We search 17 films that contain sulfur for one with an electron affinity of 2.880 eV, within 0.080 eV, and calculate the electron affinity with HSE06 in VASP 6.6.1 for one candidate at a time. The crystal structures come from an earlier relaxation with PBEsol.

The candidates and their band gaps, known from earlier calculations, appear in the table.

```
candidate         crystal structure                   film  band gap (eV)
AgBiS2(11-20)                  R-3m                  4.1 Å           3.02
PdSeS(100)                   Pca2_1                 11.5 Å           0.58
Zn2TeS(11-20)                  P3m1                  8.1 Å           2.97
Cd2TeS(11-20)                  P3m1                  8.7 Å           2.43
GaCuSeS(010)                     Cc                 11.5 Å           2.29
Sb4Te3S3(010)                    Cm                  8.2 Å           1.43
ZnHgSeS(11-20)                 P3m1                  6.0 Å           2.52
Ge4SnTe4S(11-20)                R3m                  6.3 Å           0.76
NaBS2(010)                   P2_1/c                  8.2 Å           3.26
PbSnS2(110)                  P4/mmm                  5.9 Å           2.01
TaCuS3(001)                    Pnma                  5.8 Å           1.30
SnSeS(110)                   I4_1md                  5.3 Å           1.63
ZnS(11-20)                      R3m                  3.8 Å           4.23
SnS(010)                       Pnma                  6.0 Å           1.08
Pb2TeS(11-20)                  R-3m                  8.7 Å           1.65
Pb2SeS(100)                  Pmn2_1                  4.3 Å           2.26
Os3Se4S2(001)                     –  9 Å, S at the surface           0.85
```

The search relies on earlier results for films that contain sulfur, in which a larger band gap mostly comes with a smaller electron affinity. Our first calculation, for Pb2SeS(100), yields an electron affinity of 2.971 eV. The last value lies above the target, so the next candidate needs a larger band gap. We choose Cd2TeS(11-20) (2.43 eV), which gives 3.641 eV. Against the rule of thumb, Cd2TeS(11-20) takes us further from the target. The band gap is clearly not all that counts, and we go on. To bring the value down, we take NaBS2(010), a crystal with a larger band gap of 3.26 eV. The result is 2.570 eV. A linear estimate from the last two results suggests a band gap of roughly 3.02 eV. The closest remaining candidate is AgBiS2(11-20), with 3.02 eV, whose calculation yielded 2.825 eV. The result identifies this crystal as the one sought, which completes the search.